Which of 14 crystals that contain magnesium has an elastic constant C11 of 226 GPa, within 7 GPa? To answer this, the elastic constant C11 is calculated for one candidate at a time with MACE-MPA-0 in MACE 0.3.16. The table below gives the formation energy of each candidate, taken from earlier calculations.

| candidate | structure | formation energy (eV/atom) |
|---|---|---|
| Mg2NbGeO6 | R3 | -2.444 |
| Mg2NiAu | P4/mmm | -0.355 |
| MgZnCd2O4 | P-4m2 | -1.631 |
| MgHg3S4 | P3m1 | -0.451 |
| KMg2InS4 | I-42m | -1.098 |
| MgSc | CsCl type | -0.036 |
| MgHfAl2O6 | P-3m1 | -3.094 |
| Mg3Sb2P4 | P-43m | -0.151 |
| Mg3Zn2CdSe6 | P31m | -0.974 |
| Mg4SiSnO8 | I-4 | -2.581 |
| MgHfIn2O6 | P-6m2 | -2.330 |
| Mg4Bi2O | I4/mmm | -0.891 |
| Mg6TeSe4S | P3m1 | -1.212 |
| MgAl4CdO8 | F-43m | -2.833 |

For crystals that contain magnesium, previous results indicate that the formation energy and the elastic constant C11 tend to move in opposite directions, a higher formation energy mostly accompanying a lower elastic constant C11. The next candidate is chosen with this in mind.

The first candidate is MgHfAl2O6, with an elastic constant C11 of 255 GPa. Since the result exceeds the target, Mg4SiSnO8 is chosen next for its higher formation energy of -2.581 eV/atom. Its value is 127 GPa. On a straight line through the two latest results, the target corresponds to a formation energy of about -2.978 eV/atom. Among the remaining candidates MgAl4CdO8 is nearest, with -2.833 eV/atom. Its value is 229 GPa. This is the crystal sought, as its value is close enough to 226 GPa.